**SnGeSiC (P3m1): biaxial strain in the (0001) plane needed for a chosen volume per atom**

For SnGeSiC (P3m1), the biaxial strain in the (0001) plane is varied until the volume per atom is 19.033 Å³ within 0.040 Å³. Each run is an r2SCAN calculation in the unnamed code. Runs are possible only at 0, +0.8, +1.6 and +2.4 %.

First run at 0 % gives 18.542 Å³. Stretching a crystal usually gives it more volume. With the current value too low, that points to +0.8 %, which gives 18.795 Å³. A straight line through the last two runs reaches the target at about +1.55 %. The nearest available setting is +1.6 %, which gives 19.049 Å³. The search ends with this run, as the result lies within the tolerance.